# Matching of a target density within a set of crystals of space group Cm that contain tellurium

Calculations with PBEsol in GPAW are used to find, among 13 crystals of space group Cm that contain tellurium, a crystal whose density equals 6.634 g/cm³ to within 0.100 g/cm³. Only one candidate is calculated at a time.

The candidates are listed below together with their mean atomic masses, which are known in advance.

| candidate | mean atomic mass (u) |
|---|---|
| Mg5Zn3TeSeS6 | 44.79 |
| MgCd3Te4 | 108.99 |
| Zn2BeHg3Te6 | 125.60 |
| Ba2Sn2Te3Se3 | 113.18 |
| Ge2BiSb3Te8 | 124.31 |
| Pt4TeSe7 | 121.73 |
| AlGa3Te2S4 | 61.96 |
| Ge6TeSe5 | 79.85 |
| Ca2Sn2Te3Se3 | 93.73 |
| TiSn3Te2Se2S4 | 78.78 |
| Sr2Sn2Te3Se3 | 103.24 |
| MnHgTe2 | 127.68 |
| Ge4TeSe2S5 | 61.36 |

For crystals of space group Cm that contain tellurium, a higher mean atomic mass has been found in earlier results to go mostly with a higher density, and the selection was guided accordingly.

The search is started with MgCd3Te4, which gives 5.365 g/cm³. Since the value is too low, the search moves to a higher mean atomic mass. For MnHgTe2, with 127.68 u, 6.703 g/cm³ is obtained. This crystal is thus the one sought, and no further candidates were calculated. In total, two runs were made.